Which biaxial strain in the (001) plane gives Hf2NiCu (Amm2) the wanted strain normal to the plane

The task was to set the biaxial strain in the (001) plane so that Hf2NiCu (Amm2) had a strain normal to the plane of 0.82 %, within 0.10 %. Calculations with PBEsol in VASP 6.6.1 answered it. Runs were possible only at -1, -0.5, +0.5 and +1 %.

At +0.5 %, the first run gave -0.52 %. We had a value that was too low. The physics was clear: a crystal that is stretched in a plane usually gets thinner across it. So -0.5 % came next. Its result was 0.51 %. Fitting a straight line to the last two points gave about -0.80 %. At -1 %, the nearest available setting, the value was 0.99 %. The target of 0.82 % fell between the results for -1 % and -0.5 %. These were neighbours among the settings. Neither came within the tolerance. The search found no setting. The nearest result was 0.99 %, for -1 %. A linear estimate put the target at about -0.82 %.